**Ba2HfTiO6 (Pmm2): setting the in-plane stress by changing the biaxial strain in the (001) plane**

For Ba2HfTiO6 (Pmm2), the biaxial strain in the (001) plane is changed until the in-plane stress is -3.4 GPa, within 0.7 GPa. All runs are done with PBEsol in Quantum ESPRESSO 7.5. Only the values -2, -1, +1 and +2 % can be sampled in the calculations.

We start at +2 %. The result is 6.5 GPa. The value so far is too high. We know that more stretching needs more tensile stress. The next run therefore used +1 %. It gave 3.4 GPa. From a straight line through the last two points, the target lies at about -1.2 %. The run at -1 % gives -3.7 GPa. This meets the target of -3.4 GPa within the tolerance. The search ends.